Problem: which of 13 silicon-doped crystals that contain sulfur has a maximum gap near the Fermi level of 1.33 eV, to within 0.10 eV? We calculate the maximum gap near the Fermi level with r2SCAN in VASP, one candidate at a time.

Earlier calculations give the change in volume per atom of each candidate, as listed in the table below.

| candidate | crystal structure | defect | change in volume (%) |
|---|---|---|---|
| CuIrGeS4 | Imma | Si-doped, cell of 28 atoms | -1.11 |
| Al2CdS4 | I-4 | Si-doped, cell of 35 atoms | 0.62 |
| AlCuTeS | I2_12_12_1 | Si-doped, cell of 32 atoms | 0.16 |
| In2S3 | R-3c | Si-doped, cell of 30 atoms | -1.50 |
| AuPS4 | I-4 | Si-doped, cell of 24 atoms | 1.11 |
| CuCSN | P6_3mc | Si-doped, cell of 32 atoms | 1.39 |
| BPS4 | I-4 | Si-doped, cell of 30 atoms | 2.79 |
| PtS | P4_2/mmc | Si-doped, cell of 32 atoms | 0.29 |
| ZnGa2S4 | I-4 | Si-doped, cell of 35 atoms | 0.76 |
| ZnS | zinc blende | Si-doped, cell of 32 atoms | 1.20 |
| Li3SbS3 | R-3 | Si-doped, cell of 28 atoms | 0.39 |
| LiZnPS4 | I-4 | Si-doped, cell of 35 atoms | 0.55 |
| K2Sb4S7 | C2/c | Si-doped, cell of 26 atoms | -1.60 |

For silicon-doped crystals that contain sulfur, earlier results suggest a simple rule: a larger change in volume per atom usually means a larger maximum gap near the Fermi level. We let this rule steer the search. For Si-doped AlCuTeS, the first crystal we calculate, the maximum gap near the Fermi level is 0.47 eV. With the value too low, the next choice is Si-doped ZnS, which has a larger change in volume per atom of 1.20 % and gives 1.58 eV. A linear estimate from the last two points suggests a change in volume per atom near 0.97 %. The closest remaining candidate is Si-doped AuPS4, at 1.11 %, which gives 1.36 eV. The search ends here, since this is the crystal we wanted.